This section locates the share of Sr replaced by Ca at which the calculated volume per atom of BaSr3Sb2O (I4mm) equals 32.26 Å³, within 0.20 Å³. All runs use MACE-MPA-0 in MACE. Only the settings 0, 33.3, 66.7 and 100 % are admissible for the calculations.

At 33.3 %, the initial calculation yields 31.38 Å³.

This is too low, and one run does not show which direction raises it. A second run at 100 % gives 28.65 Å³.

From a straight line through the last two runs, the target lies near 12 %. Running at the nearest setting, 0 %, yields 32.15 Å³.

No further adjustment is required, as this result meets the tolerance.